**The pressure needed for a chosen band gap in InAlSb2 (R3m)**

The question is at which pressure the band gap of InAlSb2 (R3m) reaches 0.986 eV, within 0.020 eV. We answer it with LAK calculations in VASP 6.6.1. Structure relaxation was done first, with PBE, and the values here build on those structures. Only 0, 1, 2 and 4 GPa are possible settings for a run here.

The first calculation is at 0 GPa, and it gives 0.846 eV. The first run used a setting at the end of the range. Its result was too low. Only settings on one side remain. The next run uses 1 GPa. It gives 0.996 eV. That is inside the tolerance. No further runs are needed. If we interpolate, the exact value 0.986 eV falls at roughly 0.93 GPa.